We want to find the biaxial strain in the (001) plane at which Ga3In2Sb5 (I-4m2) has a volume per atom of 31.18 Å³, give or take 0.03 Å³. To get there we run PBEsol calculations in VASP. The list of possible settings is short: 0, +0.8, +1.6 and +2.4 %. Nothing outside that list can be run.

First we try 0 %. The result is 30.94 Å³. Here the physics tells us where to go: stretching a crystal usually gives it more volume. Our value is too low, so we step to +1.6 % and get 31.42 Å³. Putting a straight line through the last two results puts the target at roughly +0.80 %. The closest setting is +0.8 %, and there we get 31.18 Å³. That is within the tolerance, and the search stops after three runs.